Target: a density of 5.59 g/cm³ for Ga6PN5 (Cm), within 0.01 g/cm³. Setting: biaxial strain in the (001) plane. Method: PBEsol in VASP. Calculations are available only at 0, +1.5, +3 and +4.5 %.

We start at 0 %. This gives 5.70 g/cm³.

The value so far is too high. Since stretching a crystal usually lowers its density, the next run uses +1.5 %. It gives 5.59 g/cm³.

This is within the tolerance of the target, so the search stops.